This search looks for the shear strain between [0001] and [11-20] that brings the mean nearest-neighbour distance of ZnCu4 (P-6m2) to 2.5441 Å, with a tolerance of 0.0020 Å, using PBE calculations run in VASP. The available settings for this search are 0, +1.8, +3.6 and +5.4 %, so the answer has to be taken from these alone.

A first calculation at +1.8 % gives a value of 2.5621 Å. That result is too high. To see which direction lowers it, a second run is made at 0 %, giving 2.5770 Å. Based on a linear estimate through the last two runs, the target should lie at about +4.0 %. At +3.6 %, the nearest available setting, the result is 2.5453 Å. The result is close enough to the target of 2.5441 Å, and the search stops after three runs.